**Selecting from crystals with the fluorite structure by elastic constant C11**

Task: among 13 crystals with the fluorite structure, identify one whose elastic constant C11 is 288.7 GPa to within 10.0 GPa. The elastic constant C11 is obtained with PBE calculations in VASP 6.6.1, one crystal at a time.

From earlier calculations, the mean nearest-neighbour distances of the candidates are as follows.

```
candidate  mean nearest-neighbour distance (Å)
SrBr2                                    3.229
NiAs2                                    2.540
IrSn2                                    2.786
ZrSe2                                    2.858
PtSn2                                    2.837
LaH2                                     2.449
CeO2                                     2.366
ZrS2                                     2.712
FeCu2                                    2.423
AuBi2                                    3.066
ZrO2                                     2.216
VH2                                      1.823
CoCu2                                    2.396
```

For crystals with the fluorite structure, earlier results show the elastic constant C11 is mostly lower where the mean nearest-neighbour distance is larger. That points the way.

Candidate 1 is FeCu2, with an elastic constant C11 of 94.6 GPa. Too low. We therefore take VH2, whose mean nearest-neighbour distance is smaller (1.823 Å), and obtain 292.4 GPa. This crystal therefore meets the requirement, which ends the search.